Calculations with MACE-MPA-0+D3(BJ) in MACE 0.3.16 were used to determine at which share of Cd replaced by Mg the lattice parameter c of ZnCdO2 (P3m1) came to 5.32 Å, within 0.02 Å. Runs were possible at 0, 25, 50, 75 and 100 % and at no intermediate or further settings.

A first run was made at 50 % and gave 5.38 Å.

Too high a value had been obtained, and with only one run the direction was unclear. At 100 %, the second run gave 5.19 Å.

A linear estimate from the last two runs put the target at about 66 %, so the next run was made at the nearest available setting, 75 %. It gave 5.28 Å.

For 50 % and 75 %, two neighbouring settings, the results enclosed the target of 5.32 Å without either coming within the tolerance. I therefore recorded 75 % as the closest, with 5.28 Å. Along a straight line between the two results, the target was reached at about 65 %.